Exercise: at which biaxial strain in the (001) plane does the minimum direct gap of AlGa2As3 (Imm2) reach 1.406 eV, within 0.020 eV? Calculations with HSE06@PBE in GPAW 26.7.0 answer this. The geometries come from an earlier relaxation with another method, PBEsol. Runs are possible only at -2, -1, 0, +1 and +2 %.

Start at -1 %: the result is 1.776 eV. This is too high, and one run cannot show which way to go, so a second run is made at 0 %. It gives 1.719 eV.

Still short of the target in the right direction, we move further to +2 %. It yields 1.392 eV. This lies within the tolerance, so the search ends after three runs.